At which strain along [100] under uniaxial stress does the uniaxial stress of WMo3Te8 (Pmm2) reach 0.5 GPa, within 0.1 GPa? rev-vdW-DF2 calculations in VASP answer this. Calculations are limited to the settings -1, -0.5, +0.5 and +1 %.

At -0.5 %, the first result is -0.6 GPa. So far the result is too low, and more stretching needs more tensile stress. The search therefore moves to +1 % and obtains 1.1 GPa.

From a straight line through the last two points, the target lies at about +0.47 %. At +0.5 %, the nearest available setting, the run gives 0.6 GPa. That meets the target 0.5 GPa within the tolerance. Search complete after three runs.